## Effect of strain along [111] under uniaxial stress on the transverse strain of Li2InPd (F-43m)

The question is which strain along [111] under uniaxial stress brings the transverse strain of Li2InPd (F-43m) to 0.363 %, within 0.050 %. It is answered with PBE in GPAW 26.7.0. Values are available at -2, -1, +1 and +2 %. Other settings have no entries.

We start at +1 %. This gives -0.249 %. So far the result is too low. We know that a crystal that is stretched in one direction usually shrinks across it. This points to -1 %, which gives 0.248 %. This is closer, but not close enough. We go further, to -2 %. The result is 0.482 %. The search ends without a match. The target, 0.363 %, falls between the results for -2 % and -1 %. These are neighbouring settings, but neither is close enough. -1 % comes closest, at 0.248 %. Linear interpolation puts the target near -1.5 %.